The density of LiCuPbN2 (P-4m2) is to be brought to 8.759 g/cm³, within 0.040 g/cm³, by choosing the pressure. PBEsol calculations in VASP are used. The possible settings are 0, 4, 8 and 12 GPa. Values between them were not calculated.

At 0 GPa, the first result is 7.931 g/cm³. So far the value was too low. The search moved to 8 GPa because pressure raises the density. This run gave 8.495 g/cm³.

By a linear estimate, the target lies at about 11.7 GPa. The run is made at 12 GPa, the nearest possible setting. It yields 8.735 g/cm³. This is close enough to the target. The search took three runs in all.